We seek a crystal with an elastic constant C13 of 23.3 GPa, within 5.0 GPa, among 13 crystals of space group R32. Each candidate is calculated in turn with PET-MAD-S 1.6, using UPET 0.3.1. For each candidate, earlier calculations provide the volume per atom. They are summarised below.

| candidate | volume per atom (Å³) |
|---|---|
| TiNb5N6 | 10.5 |
| Zr3W3Sb2 | 18.9 |
| InAg5 | 18.1 |
| TaMo2N3 | 10.3 |
| Ti3W3Sb2 | 16.7 |
| Hf3W3Sb2 | 18.6 |
| Ca3BBr3N2 | 24.9 |
| TaW2N3 | 10.4 |
| In4Se3S3 | 24.0 |
| Au5Sn | 18.6 |
| AlInS3 | 19.7 |
| Lu2Mg | 26.5 |
| Si5Sn | 17.6 |

Among crystals of space group R32, a larger volume per atom mostly goes with a smaller value of the elastic constant C13, according to earlier results. The search uses this relation.

The first candidate is Si5Sn. Its elastic constant C13 comes out as 80.5 GPa. The result is above the target. Moving to a larger volume per atom leads to In4Se3S3, whose volume per atom is 24.0 Å³. The calculation gives 48.3 GPa. The target lies below this value. The next crystal should have a larger volume per atom, and Lu2Mg, at 26.5 Å³, is chosen. Its result is 21.1 GPa. The target is met by Lu2Mg, with 21.1 GPa. Altogether three runs were needed.